For InAs (zinc blende), the question is which thickness of a film with (110) faces gives a minimum direct gap of 0.718 eV within 0.060 eV. Each run is an r2SCAN+SOC calculation in the unnamed plane-wave code. The geometries were relaxed with PBE prior to these calculations. The answer is limited to the computed settings, which are 4.4, 8.8, 13.1 and 17.5 Å.

Starting at 17.5 Å, the run gives 0.568 eV.

A value below the target at the end of the range leaves only one direction open. The run with 8.8 Å comes next and gives 1.063 eV.

The results at 8.8 Å and 17.5 Å enclose the target, so the search continues at 13.1 Å, with 0.749 eV.

With this run the target of 0.718 eV is reached within the tolerance, after three runs in all.